We searched for the biaxial strain in the (001) plane that brings the volume per atom of NbVCN (P4/mmm) to 9.60 Å³ within 0.04 Å³, using PET-OMAD-S in UPET 0.3.1. We can run at -2.4, -1.2, 0, +1.2 and +2.4 % and at no other setting.

At 0 %, the starting value is 9.76 Å³.

The current value is too high. Stretching a crystal usually gives it more volume, so −1.2 % is the next choice, and it gives 9.57 Å³.

This lies close enough to the target of 9.60 Å³, and the search is complete after two runs.

Between the runs, an interpolation puts exactly 9.60 Å³ near −1.01 %.